The search concerns AlInP2 (P-4m2): which biaxial strain in the (001) plane gives a strain normal to the plane of 1.06 %, within 0.10 %? It is carried out with PBE in VASP 6.6.1. The available settings are limited to -1, -0.5, +0.5 and +1 %.

First, +0.5 % is tried, giving -0.52 %. The value so far is too low. Since a crystal that is stretched in a plane usually gets thinner across it, -1 % was run next. It gave 1.02 %. With this, the target of 1.06 % is matched within the tolerance. The search ends here.